# Finding a crystal with a given minimum direct gap among crystals that contain lead

Task: among 11 crystals that contain lead, find one with a minimum direct gap of 2.845 eV, within 0.090 eV. Each candidate is calculated in turn with SCAN+rVV10 in VASP.

The table below gives the mean nearest-neighbour distance for each candidate. The values come from earlier calculations.

| candidate | structure | mean nearest-neighbour distance (Å) |
|---|---|---|
| CaSn2PbO6 | P4/mmm | 2.1842 |
| CdSnPb2Se4 | R3m | 2.9539 |
| PbF3 | Fm-3m | 2.1192 |
| SiSnPb2P4 | I-4 | 2.4435 |
| HgPb5Se2S4 | P-6m2 | 2.8235 |
| Ba4PbO5 | I4/m | 2.6947 |
| TaPb2BiO6 | Pmm2 | 2.0797 |
| Pb2SeS | P-4m2 | 2.8634 |
| ScTaPb2O6 | Pmm2 | 2.0417 |
| MgPb2S3 | Immm | 2.7336 |
| Pb2SeS | R-3m | 2.9984 |

The rule for crystals that contain lead is simple. A larger mean nearest-neighbour distance mostly comes with a smaller minimum direct gap. So mean nearest-neighbour distance guides the search. The first candidate is CdSnPb2Se4. Its minimum direct gap comes out as 0.469 eV. The result is below the target. We pick a crystal with a smaller mean nearest-neighbour distance. This is ScTaPb2O6, at 2.0417 Å. It gives 3.082 eV. The last two results give a straight line. The target lies at a mean nearest-neighbour distance of about 2.1244 Å. Of the candidates left, PbF3 is closest (2.1192 Å). It gives 2.872 eV. This crystal fits. The search stops here.